## Tuning the formation energy of Hf3AlN (Cmcm) by adjusting the share of Hf replaced by Zr

The target is a formation energy of −1.038 eV/atom for Hf3AlN (Cmcm), to within 0.004 eV/atom. Runs with HSE06 in the unnamed code at different values of the share of Hf replaced by Zr are used to locate it. The calculations are restricted to the following settings: 0, 33.3, 66.7, 83.3 and 100 %.

Starting at 83.3 %, we obtain −1.078 eV/atom. This is too low, and a single run does not show which way to go. A second run at 100 % gives −1.091 eV/atom. Based on a linear estimate through the last two runs, the target should lie at about 32 %. At 33.3 %, the nearest available setting, the result is −1.041 eV/atom. This lies within the tolerance, which completes the search.